To see where the mean nearest-neighbour distance of AlGa3O6 (R3) comes to 2.00 Å within 0.01 Å, I varied the share of Ga replaced by In and calculated each case with PBEsol in VASP 6.6.1. Any run I do has to be at one of 0, 33.3, 66.7 and 100 %, as no other settings are possible.

My first run, at 0 %, gave 1.91 Å. The value from my first run was too low, and that run had used the last setting available in that direction. That left one side only, so I tried 66.7 % and got 1.96 Å. Still not far enough, so I pushed on to 100 %, which gave 2.00 Å. This is close enough to 2.00 Å, and the search ended with that run.